Among 8 films with (11-20) faces, we look for one with an electron affinity of 4.00 eV within 0.03 eV, calculating the electron affinity with PBEsol in VASP for one candidate at a time.

The following table shows the band gap of each candidate, taken from earlier calculations.

\begin{tabular}{lrrr}
\hline
candidate & crystal structure & film & band gap (eV) \\
\hline
ScGaN2(11-20) & R3m & 8.3 Å & 1.6 \\
Zn3Te2S(11-20) & P3m1 & 8.3 Å & 1.8 \\
ScAlInN3(11-20) & P3m1 & 6.2 Å & 0.3 \\
ZnCdO2(11-20) & P3m1 & 16.8 Å & 0.4 \\
HgZnTe2(11-20) & R3m & 8.9 Å & 1.1 \\
Al2GaAs3(11-20) & P3m1 & 8.0 Å & 1.0 \\
AlInAsP(11-20) & R3m & 8.2 Å & 1.2 \\
Al2BAs3(11-20) & P3m1 & 3.8 Å & 1.5 \\
\hline
\end{tabular}

Earlier results establish a rule that holds for films with (11-20) faces: as the band gap rises, the electron affinity mostly falls. This rule steers the search.

The search starts at ScAlInN3(11-20), whose electron affinity is 4.17 eV. To bring the result down, we take a crystal with a larger band gap, namely ZnCdO2(11-20) at 0.4 eV. Its result is 5.24 eV. Contrary to the rule of thumb, ZnCdO2(11-20) takes the result further from the target, which shows that the band gap is not all that counts. We continue with Al2BAs3(11-20), whose band gap is larger at 1.5 eV, because the last result is too high. This yields 4.00 eV. This crystal meets the target of 4.00 eV, and the search stops.